Below, 9 crystals of four elements are examined one at a time until one has a density within 0.2 g/cm³ of 10.7 g/cm³. Each density is calculated with r2SCAN-L in VASP. The mean atomic mass of each candidate is already known and is listed below.

```
candidate          mean atomic mass (u)
Ga2Ag2TeSe3 (C2)                   90.0
SrLaZr2O6 (I-42m)                  50.5
MnCoAuGe (F-43m)                   95.9
Al3NiPtRu (P4mm)                   72.6
Zr3TiNb2N6 (C2/m)                  49.3
SrCaNi8Sn4 (I422)                  76.6
TaWSi2C4 (P3m1)                    58.6
AgCSN (R3m)                        41.5
KAlC2O6 (R-3)                      18.6
```

In earlier results for crystals of four elements, the density was mostly higher when the mean atomic mass was higher. The next candidate is chosen with this in mind.

For the first candidate, SrCaNi8Sn4, the density comes out as 7.5 g/cm³. Too low. Moving to a higher mean atomic mass, the search takes MnCoAuGe, at 95.9 u, which returns 10.6 g/cm³. This crystal meets the target of 10.7 g/cm³, and the search stops after two runs.